The maximum instantaneous d-shell moment across crystals that contain carbon and how to locate a target value

We have 11 crystals that contain carbon and want one with a maximum instantaneous d-shell moment of 2.26 μB, give or take 0.03 μB. The maximum instantaneous d-shell moment is calculated with PBEsol+DMFT, using w2dynamics 1.1.5 on the bands of Quantum ESPRESSO 7.5, for one crystal at a time. The crystal structures were relaxed beforehand with a different method, r2SCAN. DMFT describes the paramagnet at 600 K.

The following table gives the maximum lasting d-shell moment for each candidate, as obtained in earlier calculations.

\begin{tabular}{lr}
\hline
candidate & max. lasting moment of a d shell (μB) \\
\hline
Ni3C (R-3c) & 0.06 \\
NbWSi2C4 (P3m1) & 0.06 \\
VWSiC (Pmm2) & 0.21 \\
Mn2C (I4/mcm) & 1.03 \\
TaNbCN (Pmm2) & 0.08 \\
Ni2BC (Amm2) & 0.10 \\
TiTaCN (R3m) & 0.06 \\
TiNbC2 (R-3m) & 0.06 \\
TaNbWC3 (P3m1) & 0.00 \\
GaMo2C (R3m) & 0.09 \\
Ta4NbC4 (I4/m) & 0.13 \\
\hline
\end{tabular}

For crystals that contain carbon, earlier results give a useful rule: the maximum lasting d-shell moment and the maximum instantaneous d-shell moment mostly rise together, so a larger maximum lasting d-shell moment points to a larger maximum instantaneous d-shell moment. We let this guide the search.

Our first calculation is for Ta4NbC4, with a result of 1.68 μB. Since we are below the target, we move to a larger maximum lasting d-shell moment. The candidate is Mn2C (1.03 μB), and it gives 2.26 μB. This crystal is the one we were looking for, since its result lies within the tolerance of the target.